This page tracks a search for the share of Se replaced by S that brings the mean nearest-neighbour distance of BiSbTeSe2 (P2/m) to 2.808 Å within 0.006 Å, with each run done in VASP at the PBE+D3(BJ) level. The settings open to us are 0, 25, 50, 75 and 100 %, and no runs are possible in between.

At 100 %, the first calculation yields 2.782 Å.

The first run used the setting at the very end of the range, and its result came out too low. That leaves only the settings on one side of it, so the next run used 50 %, which gave 2.811 Å. This meets the tolerance, and the search is finished.